Question: at which strain along [001] under uniaxial stress does the lattice thermal conductivity at 300 K of GeO2 (rutile) reach 43.3 W/(m K), within 0.2 W/(m K)? Calculations with PET-OMAD-S in UPET are used to answer it. The settings at which a run can be performed are -3, -2, -1 and 0 %, and no intermediate values are available.

At 0 %, the first calculation yields 40.1 W/(m K). The first run used the outermost setting and gave a value that is too low. Only settings on one side remain, so the next run uses −2 %. It gives 42.6 W/(m K). A straight line through the last two runs reaches the target at about −2.6 %. The nearest available setting is −3 %, which gives 43.2 W/(m K). That lies within the tolerance, so no further run is needed. Total: three runs.